**Ir (fcc): setting the bulk modulus by pressure**

The question is which pressure brings the bulk modulus of Ir (fcc) to 409.7 GPa, within 3.0 GPa. Calculations with PBEsol in VASP answer it. Runs are possible only at 0, 4, 8 and 12 GPa.

The search starts at 0 GPa. The result is 389.4 GPa.

The first setting lay at the edge of the range. The resulting value was too low. The search could only continue in one direction. It continued with 4 GPa. The value there is 409.7 GPa. This meets the target of 409.7 GPa within the tolerance. The search stops after two runs.